**Search among crystals that contain aluminium by elastic constant C12**

Among 11 crystals that contain aluminium, a crystal with an elastic constant C12 of 45 GPa within 5 GPa is sought. The elastic constant C12 is calculated for one candidate at a time, with CHGNet 0.3.0 in the chgnet package. Values of volume per atom from earlier calculations are available for all candidates. They are given below.

```
candidate            volume per atom (Å³)
LaScAlBiO6 (R3)                    12.399
AlPt (CsCl type)                   14.756
GaAlAs2 (P-4m2)                    23.706
AlIr (CsCl type)                   13.724
LaAl2 (cubic Laves)                22.482
GaAlP2 (P-4m2)                     20.901
La2AlRuO6 (P4/mmm)                 11.920
AlIn3N4 (R3m)                      14.657
AlN (rock salt)                     8.396
La3Al2FeO9 (P4/mmm)                11.476
AlInP2 (P3m1)                      23.097
```

A trend is known from earlier results for crystals that contain aluminium: a larger volume per atom mostly goes with a lower elastic constant C12. It is applied here to guide the choice.

The search starts with AlPt, which gives 187 GPa.

With the result too high, GaAlAs2 is calculated next, as its volume per atom of 23.706 Å³ is larger. The value obtained is 47 GPa.

This crystal is therefore the one sought, and the search ends after two runs.